This search looked for the pressure that brought the minimum direct gap of SiGe5 (P3m1) to 0.67 eV, within 0.01 eV, using r2SCAN+SOC calculations in VASP. Relaxed structures were taken from prior PBEsol calculations. Runs were possible only at 0, 0.5, 1 and 1.5 GPa.

A first run was made at 0 GPa, giving 0.60 eV. Starting from an extreme setting gave a value that was too low. With every remaining setting on one side, 0.5 GPa was tried next, and the result was 0.64 eV.

A linear estimate from the last two runs put the target at about 0.88 GPa, so the next run was at 1 GPa, the closest setting available. It gave 0.67 eV. The result matched the target of 0.67 eV within the tolerance, and no further runs were made.